# Screening of crystals that contain selenium by density

The question is which of 11 crystals that contain selenium has a density of 6.495 g/cm³, within 0.200 g/cm³. Candidates were calculated one after another with PBEsol using VASP 6.6.1. The candidates are listed below together with their known mean atomic mass.

| candidate | structure | mean atomic mass (u) |
|---|---|---|
| CdHgSeS | Ima2 | 106.01 |
| Pb2SeS | Fd-3m | 131.36 |
| KVSe2 | C2/c | 62.00 |
| MgZn7Se2S6 | P3m1 | 52.02 |
| Mg5Cd3Se8 | P222 | 68.16 |
| SnPb3Se4 | Pmm2 | 132.02 |
| Mg3ZnCd2Se6 | P1 | 69.75 |
| ScGaSeS2 | P2/m | 51.55 |
| Sr2ZrTiSe6 | P4/mmm | 78.82 |
| Cd4TeSeS2 | Pm | 90.04 |
| Mg6Te2SeS3 | Pmm2 | 48.02 |

The selection was guided by earlier results for crystals that contain selenium, in which a higher mean atomic mass is mostly accompanied by a higher density.

The first candidate is Cd4TeSeS2, whose density was calculated as 5.371 g/cm³.

As the value fell short of the target, CdHgSeS, whose mean atomic mass is higher at 106.01 u, was calculated next and gave 6.556 g/cm³.

The search was accordingly concluded, this crystal being the one that was looked for.